A search of crystals that contain sulfur for a prescribed minimum direct gap

This section searches 10 crystals that contain sulfur for a minimum direct gap of 1.279 eV within 0.060 eV, calculating one candidate at a time with LDA in FLEUR. Structural relaxation preceded the calculations and was carried out with r2SCAN.

The mean atomic mass of each candidate is already known and is listed in the following table.

| candidate | structure | mean atomic mass (u) |
|---|---|---|
| CdPbS2 | P-4m2 | 96 |
| Zn2CdSeS2 | P3m1 | 64 |
| Pb4Se3S | P-6m2 | 137 |
| MgCd2S3 | P6_3mc | 58 |
| Cd4Se3S | P3m1 | 90 |
| Li2S | P6_3/mmc | 15 |
| Ag2S | Cmcm | 83 |
| BeAg2SnS4 | I-42m | 59 |
| Zn2SeS | P3m1 | 60 |
| Na3SbS4 | I-43m | 40 |

Among crystals that contain sulfur, a higher mean atomic mass has mostly gone with a smaller minimum direct gap in earlier results, and the choice is made accordingly.

The search begins with Zn2CdSeS2. Its minimum direct gap is 0.959 eV.

The value lies below the target. Choosing a lower mean atomic mass, the next candidate is MgCd2S3 at 58 u, giving 1.380 eV.

This is too high, so a crystal with a higher mean atomic mass is taken next: Zn2SeS, with a mean atomic mass of 60 u. It gives 1.289 eV.

This is the crystal that was looked for, and the search stops here.